Selecting one of the crystals that contain magnesium by formation energy

The aim was to find, among 8 crystals that contain magnesium, one whose formation energy is −0.896 eV/atom to within 0.100 eV/atom. I used MACE-MPA-0 in MACE and calculated one candidate at a time.

Values of the volume per atom from earlier calculations are available for all candidates. They are listed here.

```
candidate           volume per atom (Å³)
La2MgSnO6 (P4/mmm)                 13.03
Mg2ZnCdO4 (C2)                     10.77
MgTa2O6 (P4_2/mnm)                 11.77
Mg4ZnO5 (I4/mmm)                    9.77
CaMg (Cmmm)                        31.44
Mg2In2HgSi (Pm)                    22.98
MgCd2Ag4Sn (R-3m)                  19.79
Mg2HgSeS2 (P3m1)                   25.76
```

I relied on a trend seen in earlier results for crystals that contain magnesium: where the volume per atom is larger, the formation energy is mostly higher as well. A first run for MgTa2O6 gives −3.047 eV/atom. That is too low, so I turned next to a crystal with a larger volume per atom: Mg2HgSeS2, whose volume per atom is 25.76 Å³. It gives −0.964 eV/atom. This is the crystal sought, with a value that matches −0.896 eV/atom within the tolerance.